# A target shear modulus among crystals of the CsCl type

Among 9 crystals of the CsCl type, I look for one with a shear modulus of 79 GPa, allowing 3 GPa either way. Each candidate is calculated separately with vdW-DF-cx in SIESTA 5.4.2.

The following table lists the mean nearest-neighbour distance for every candidate, as known from earlier calculations.

```
candidate  mean nearest-neighbour distance (Å)
FeRh                                      2.58
LuAu                                      3.01
TaNb                                      2.84
VFe                                       2.47
AlCo                                      2.46
MnCo                                      2.44
VRu                                       2.58
LuMg                                      3.19
VMn                                       2.46
```

For crystals of the CsCl type, earlier results suggest that the shear modulus is mostly lower where the mean nearest-neighbour distance is larger. I let this guide the search.

First I calculate MnCo, which gives 109 GPa.

Too high, so the next candidate should have a larger mean nearest-neighbour distance. I pick VRu, with 2.58 Å, which gives 78 GPa.

With this crystal I have found the one with 79 GPa, after two runs in all.